Searching crystals of space group P3m1 for a wanted Fermi velocity

Take 15 crystals of space group P3m1. We look for a Fermi velocity of 4.0 ×10⁵ m/s, with a tolerance of 0.1 ×10⁵ m/s. We calculate one crystal after another with PBEsol in the unnamed code.

Earlier calculations already give the mean nearest-neighbour distance for each candidate. The table shows them.

```json
[
  {"candidate": "VAlAsN", "mean nearest-neighbour distance (Å)": 2.0452},
  {"candidate": "RhRu", "mean nearest-neighbour distance (Å)": 2.6317},
  {"candidate": "HfCuN2", "mean nearest-neighbour distance (Å)": 1.9967},
  {"candidate": "TaMoCO", "mean nearest-neighbour distance (Å)": 2.1644},
  {"candidate": "ZrWC", "mean nearest-neighbour distance (Å)": 2.1778},
  {"candidate": "WMoGeC", "mean nearest-neighbour distance (Å)": 2.2928},
  {"candidate": "ZnCuS2", "mean nearest-neighbour distance (Å)": 2.2585},
  {"candidate": "TiWC", "mean nearest-neighbour distance (Å)": 2.1025},
  {"candidate": "FeNiCu", "mean nearest-neighbour distance (Å)": 2.4582},
  {"candidate": "AgRh", "mean nearest-neighbour distance (Å)": 2.6762},
  {"candidate": "InBSb2", "mean nearest-neighbour distance (Å)": 2.4247},
  {"candidate": "Ag2AuSn", "mean nearest-neighbour distance (Å)": 2.8730},
  {"candidate": "HfWC", "mean nearest-neighbour distance (Å)": 2.1714},
  {"candidate": "NbVB", "mean nearest-neighbour distance (Å)": 2.1460},
  {"candidate": "TaSiC2", "mean nearest-neighbour distance (Å)": 1.9587}
]
```

We can lean on earlier results for crystals of space group P3m1. In those, the Fermi velocity is mostly higher where the mean nearest-neighbour distance is larger. So we pick candidates with that in mind.

We calculate TaMoCO first and get 3.8 ×10⁵ m/s. Too low. We move to ZrWC, whose mean nearest-neighbour distance is larger at 2.1778 Å. That gives 2.1 ×10⁵ m/s. That is a step back. ZrWC moved away from the target, against the trend. So the mean nearest-neighbour distance alone does not decide it. We fell short. So we pick InBSb2, which has a larger mean nearest-neighbour distance of 2.4247 Å. The result is 4.9 ×10⁵ m/s. The last two results define a straight line. That line reaches the target near a mean nearest-neighbour distance of 2.3453 Å. So we take WMoGeC, at 2.2928 Å, and get 4.6 ×10⁵ m/s. Too high. We move to ZnCuS2, whose mean nearest-neighbour distance is smaller at 2.2585 Å. That gives 4.0 ×10⁵ m/s. The target of 4.0 ×10⁵ m/s is met by ZnCuS2, with 4.0 ×10⁵ m/s.